Crystals of space group Cm: identification of a crystal with a specified longitudinal speed of sound

Among 12 crystals of space group Cm, a crystal with a longitudinal speed of sound of 4.054 km/s, within 0.100 km/s, was sought. The longitudinal speed of sound was calculated for one candidate at a time with PET-OMat-S+D3(BJ) in UPET 0.3.1.

The table below lists the mean nearest-neighbour distance of each candidate as known from earlier calculations.

<table>
<tr><th>candidate</th><th>mean nearest-neighbour distance (Å)</th></tr>
<tr><td>Y2VInO7</td><td>1.9280</td></tr>
<tr><td>CsRbK2Se6</td><td>2.8113</td></tr>
<tr><td>ZnCd5SeS5</td><td>2.4813</td></tr>
<tr><td>HfTi2VO8</td><td>1.8767</td></tr>
<tr><td>AlGa3InAsP4</td><td>2.3846</td></tr>
<tr><td>Si7SnC8</td><td>1.8899</td></tr>
<tr><td>Cd5HgSeS5</td><td>2.5495</td></tr>
<tr><td>AlGa2SbP2</td><td>2.4014</td></tr>
<tr><td>GaIn4AsP4</td><td>2.4860</td></tr>
<tr><td>AlGaInP3</td><td>2.3866</td></tr>
<tr><td>K2Na2H4SeS3</td><td>1.8640</td></tr>
<tr><td>In4BSb3As2</td><td>2.4903</td></tr>
</table>

Among crystals of space group Cm, a larger mean nearest-neighbour distance has mostly gone with a lower longitudinal speed of sound in earlier results, and the selection was made accordingly. The calculation for AlGaInP3, taken first, yields 5.838 km/s. The value lies above the target. Cd5HgSeS5, whose mean nearest-neighbour distance is larger at 2.5495 Å, was calculated next and gives 3.790 km/s. From a straight line through the previous two results, the target corresponds to a mean nearest-neighbour distance of about 2.5285 Å. In4BSb3As2, at 2.4903 Å, is nearest among those left. Its result is 3.893 km/s. Linear estimate: a mean nearest-neighbour distance of about 2.3978 Å. Nearest remaining candidate: AlGa2SbP2, with 2.4014 Å. Result: 5.391 km/s. Connecting the last two results by a straight line gives a mean nearest-neighbour distance of about 2.4807 Å for the target. The next candidate, ZnCd5SeS5 (2.4813 Å), gives 4.113 km/s. The result matches the target of 4.054 km/s within the tolerance, so this is the crystal sought.